Task: find the pressure at which the mean nearest-neighbour distance of Li2BiSbS4 (Pmma) reaches 2.669 Å, within 0.001 Å. Each run calculates the mean nearest-neighbour distance with r2SCAN+rVV10 in VASP. Calculations can be run at 0, 0.5, 1 and 1.5 GPa and at no other settings.

Starting at 0 GPa, the result is 2.674 Å.

It is known that pressure usually brings the atoms closer together. As the value so far is too high, 0.5 GPa is chosen next and yields 2.669 Å. The tolerance is met, which completes the search after two runs.